### Which of the crystals of space group I-42d has the wanted formation energy

Among 9 crystals of space group I-42d, we look for one whose formation energy is -0.198 eV/atom, allowing 0.030 eV/atom. Each candidate's formation energy is calculated in turn using PET-OMat-S+D3(BJ) in UPET 0.3.1.

The following table gives the volume per atom of every candidate, as found in earlier calculations.

```
candidate  volume per atom (Å³)
LiInTe2                    32.0
In2AsP                     27.0
AgBS2                      15.7
LiPN2                       9.1
LiInSe2                    25.6
AgGaS2                     21.2
LiBS2                      14.2
AlAuTe2                    29.6
CdPbAs2                    29.9
```

To decide which candidate to try, we rely on earlier results for crystals of space group I-42d, in which those with a larger volume per atom mostly also have a higher formation energy.

We start with CdPbAs2 and obtain a formation energy of 0.121 eV/atom.

The result is too high, so we pick AgGaS2, which has a smaller volume per atom of 21.2 Å³. Its calculation gives -0.577 eV/atom.

A straight line through the last two results puts the target at a volume per atom of about 25.9 Å³. Of the candidates left, LiInSe2 comes nearest with 25.6 Å³, and it gives -0.866 eV/atom.

The result for LiInSe2 moved away from the target, against the rule of thumb, so the volume per atom is not all that counts. The search continues nonetheless. Since the result is below the target, we turn to a crystal with a larger volume per atom, namely AlAuTe2 (29.6 Å³). It gives -0.200 eV/atom.

This crystal satisfies the target of -0.198 eV/atom, which ends the search.